Out of 15 crystals that contain indium, the search looks for one with a band gap of 3.701 eV ± 0.100 eV. Each candidate is calculated in turn with HSE03 in VASP. Prior to these calculations, all structures had been relaxed using r2SCAN. The mean atomic mass, known for all candidates, is given in the table below.

```
candidate	mean atomic mass (u)
Al7InAs8 (P-3m1)	56.44
ScInTe2 (R-3m)	103.74
HfInIrRu (F-43m)	146.65
CuInS2 (I-42d)	60.62
GaInCu2W4O16 (C2)	54.29
GaInSe3 (P6_3/mmc)	84.29
InSb (zinc blende)	118.29
MgGaInO4 (Imma)	38.98
YScIn2N4 (Cm)	52.44
ScAl6Ga4InN12 (P1)	32.03
In2SbP (P3m1)	95.59
AlIn2As2N (I-4m2)	70.08
AlGa6InN8 (P1)	42.01
GaIn2SbAs2 (Imm2)	95.16
InCuSn2O6 (Amm2)	51.18
```

Earlier results for crystals that contain indium show that those with a higher mean atomic mass mostly have a smaller band gap. This guides the choice of the next candidate. Calculated first, InSb has a band gap of 0.174 eV. Too low, so the search moves to a lower mean atomic mass. ScAl6Ga4InN12, with 32.03 u, gives 3.730 eV. This value lies within the tolerance, which identifies the crystal sought. The search stops after two runs.